Screening films with (010) faces that contain tellurium by ionisation energy

Search among 9 films with (010) faces that contain tellurium for an ionisation energy of 5.2 eV within 0.1 eV, calculating one candidate at a time with PBE in SIESTA.

From earlier calculations, the candidates have the following band gaps.

```
candidate          crystal structure    film  band gap (eV)
Ge2TeS(010)                       Cm   4.0 Å           1.04
Ag2Te(010)                    P2_1/c   9.1 Å           0.67
BiSb3Te4Se2(010)                  Cm   8.4 Å           1.02
Pt3Te4Se2(010)                    Cm   4.0 Å           0.78
Mg2Cd3Te4Se(010)                  Cm   6.9 Å           1.99
Bi2Sb2Te3Se3(010)                 Cm   6.3 Å           0.18
Na2Au2TeSe(010)                 Amm2   7.0 Å           1.56
Pb3TeSeS(010)                   Imm2  12.6 Å           1.17
InCuTe2(010)                    C2/m   4.1 Å           1.68
```

Earlier results for films with (010) faces that contain tellurium show that those with a larger band gap mostly have a higher ionisation energy. This guides the choice.

First candidate: Ag2Te(010), ionisation energy 4.7 eV.

The result is too low, so InCuTe2(010) follows, its band gap larger at 1.68 eV. Result 5.2 eV.

That meets the target. The search ends with this crystal after two runs.